Finding the biaxial strain in the (100) plane that gives Ga2In3As5 (I-4m2) the wanted volume per atom

Calculations with CHGNet 0.3.0 in the chgnet package were used to determine the biaxial strain in the (100) plane for which Ga2In3As5 (I-4m2) reaches a volume per atom of 27.039 Å³, within 0.010 Å³. The available runs are restricted to -1.5, -1, -0.5 and 0 %, and intermediate settings were not computed.

Starting at 0 %, we obtain 27.233 Å³. It is known that stretching a crystal usually gives it more volume. As the value so far is too high, the search turned to -1 %, where the result was 27.107 Å³. A straight line through the last two runs reaches the target at about -1.54 %. The nearest available setting is -1.5 %, which gives 27.040 Å³. The target, 27.039 Å³, is thus reached within the tolerance after three runs, and the search ends.